Calculations with HSE06@PBE in GPAW were used to determine the pressure at which AlGa2BN4 (P3m1) attains a minimum direct gap of 4.477 eV, within 0.010 eV. For the geometries, we relied on an earlier relaxation with PBEsol. Only the settings 0, 2, 4, 6 and 8 GPa are accessible in the present set of runs.

Our initial setting of 0 GPa gives 4.404 eV. 2 GPa was tried next, because the first run, made at the end of the range of settings, gave a value that was too low and left candidates on one side only. It gave 4.479 eV. The result agrees with the target of 4.477 eV within the tolerance, so the search stopped here. The interpolated setting for exactly 4.477 eV is about 1.95 GPa.